To find which of 9 crystals of the Cu3Au type reaches a minimum optical phonon frequency of 47.04 cm⁻¹ to within 4.00 cm⁻¹, candidates were calculated in turn using vdW-DF-cx as implemented in SIESTA.

Each candidate's mean atomic mass, which is known in advance, appears in the following table.

```
candidate  mean atomic mass (u)
CaPb3                    165.42
LaIn3                    120.84
YIn3                     108.34
NaPb3                    161.15
LuIn3                    129.86
Cu3Pt                     96.43
YPb3                     177.63
Ni3Pt                     92.79
MgIn3                     92.19
```

Earlier results for crystals of the Cu3Au type show that those with a higher mean atomic mass mostly have a lower minimum optical phonon frequency, and this trend guided the choice. A calculation for YIn3, the first candidate, yields 95.87 cm⁻¹. Too high a value calls for a higher mean atomic mass, so LuIn3, with 129.86 u, follows and gives 88.11 cm⁻¹. The value being too high, the search turns to NaPb3, which has a higher mean atomic mass (161.15 u). Its calculated value is 48.43 cm⁻¹. Its result meets the target of 47.04 cm⁻¹ within the tolerance, which identifies it as the crystal sought.